Using PBEsol in the unnamed plane-wave code, we determined the biaxial strain in the (001) plane required for the mean nearest-neighbour distance of Co5Si3Ge2 (P4/mmm) to equal 2.407 Å within 0.001 Å. Runs are available at 0, +0.75, +1.5 and +2.25 % and at no other settings.

The search started at 0 %, where the value obtained was 2.396 Å. The value obtained so far was too low. Since stretching a crystal usually moves its atoms apart, the next run used +1.5 %, which gave 2.405 Å. The last step moved in the right direction but not far enough, so the next calculation was made further on, at +2.25 %. It gave 2.407 Å. The result is within the tolerance, and no further runs were needed. In total the search took three runs.